Among 10 crystals of four elements, we want the one that reaches a mean nearest-neighbour distance of 2.189 Å, within 0.010 Å. We compute the mean nearest-neighbour distance with r2SCAN in VASP, one crystal after another. The mean atomic mass is known for each crystal, and we list it below:

| candidate | structure | mean atomic mass (u) |
|---|---|---|
| ZnHg3Se2S2 | Pmm2 | 111.15 |
| ScAl2InAs4 | I4/mmm | 64.18 |
| HfTiVN3 | P3m1 | 53.22 |
| InB3As2N2 | R3m | 40.64 |
| AlIn2P2N | Pm | 55.43 |
| Al2In2Sb3N | Cmm2 | 82.86 |
| Cu3SbTe2S2 | C2 | 78.96 |
| RbLaTiO4 | I4mm | 48.03 |
| Ga3SbAs2P2 | Cm | 67.84 |
| HfTiCN | P4mm | 63.09 |

Among crystals of four elements, a higher mean atomic mass mostly goes with a larger mean nearest-neighbour distance, judging by earlier results. That guides our choice here. We begin with InB3As2N2 and get 1.770 Å. Too low. We move to a higher mean atomic mass and take Cu3SbTe2S2, whose mean atomic mass is 78.96 u. It gives 2.378 Å. Fitting a straight line to the last two results, we land at a mean atomic mass of roughly 67.05 u. Among those left, Ga3SbAs2P2 is closest with 67.84 u, and it gives 2.417 Å. For Ga3SbAs2P2, the value drifts away from the target, which tells us mean atomic mass is not the only thing that counts. We carry on with the search. Since we're above the target, we try RbLaTiO4, with its lower mean atomic mass of 48.03 u. It gives 2.188 Å. This crystal fits 2.189 Å, and the search ends here after four runs.